## Which biaxial strain in the (100) plane brings AlAgTe2 (I-42d) to the target strain normal to the plane?

Here we search for the biaxial strain in the (100) plane at which the strain normal to the plane of AlAgTe2 (I-42d) equals -3.929 % to within 0.400 %, using PET-MAD-S 1.6+D3(BJ) in UPET. We can only run the calculation at -3, -1.5, +1.5 and +3 %.

We start at -1.5 %, which gives 2.038 %. With the value too high at this point, the physics helps: a crystal that is stretched in a plane usually gets thinner across it. Following that, the next setting is +1.5 %, which gave -1.915 %. Following a straight line through the last two runs, the target falls at about +3.0 %. So the next run is at +3 %, the nearest available setting, giving -3.999 %. That is inside the tolerance for a target of -3.929 %, so we stop after three runs.